Which biaxial strain in the (11-20) plane brings GeSn (wurtzite) to the target mean nearest-neighbour distance?

At which biaxial strain in the (11-20) plane does the mean nearest-neighbour distance of GeSn (wurtzite) come to 2.6570 Å, within 0.0020 Å? We answer this with PET-OMAD-S calculations in UPET 0.3.1. The workflow supports runs at -1.2, 0, +1.2 and +2.4 % and at no other settings.

The first run, at 0 %, gives 2.6427 Å. So far the result is too low. We know that stretching a crystal usually moves its atoms apart, and that points the search toward +2.4 %. The run with +2.4 % gave 2.6614 Å.

The target lies between the results at 0 % and +2.4 %, so we try +1.2 %, which lies between them. It gives 2.6514 Å. Neither +1.2 % nor +2.4 % gets within the tolerance of the target, although 2.6570 Å sits between their results and the two settings are neighbours. The closer result belongs to +2.4 %, at 2.6614 Å. Drawing a straight line between the two results, the target would be reached at about +1.9 %.